Matching a wanted effective electron mass within crystals that contain potassium

Which of 12 crystals that contain potassium has an effective electron mass of 0.42 mₑ, within 0.01 mₑ? The effective electron mass is calculated with r2SCAN in GPAW 26.7.0, one candidate at a time. The minimum direct gap of each candidate is known from earlier calculations. The values are listed below.

```
candidate                  minimum direct gap (eV)
K2Te (antifluorite)                          2.653
K3BiCl6 (Fm-3m)                              4.444
K2BrCl (R-3m)                                5.217
Rb2KInF6 (Fm-3m)                             6.422
K2IBr (P4/mmm)                               4.731
KPbCl3 (cubic perovskite)                    2.377
K4ZnP2 (R-3m)                                1.431
K2PtI6 (Fm-3m)                               0.516
K5NaS3 (P-62m)                               1.889
KCa4AsO3 (P-6m2)                             1.934
RbKMg2F6 (Fm-3m)                             8.278
KNaH4N2 (Pm)                                 2.385
```

Earlier work on crystals that contain potassium shows a trend. A larger minimum direct gap mostly comes with a larger effective electron mass. The next candidate is chosen with this in mind.

First comes Rb2KInF6. Its result is 0.55 mₑ. This is too high. So a crystal with a smaller minimum direct gap is next: K2IBr, with a minimum direct gap of 4.731 eV. It gives 0.37 mₑ. From the last two results, a linear estimate gives a minimum direct gap of about 5.201 eV. Among the remaining crystals, K2BrCl is nearest, at 5.217 eV. The calculation gives 0.42 mₑ. This crystal meets the target of 0.42 mₑ. No more candidates need testing.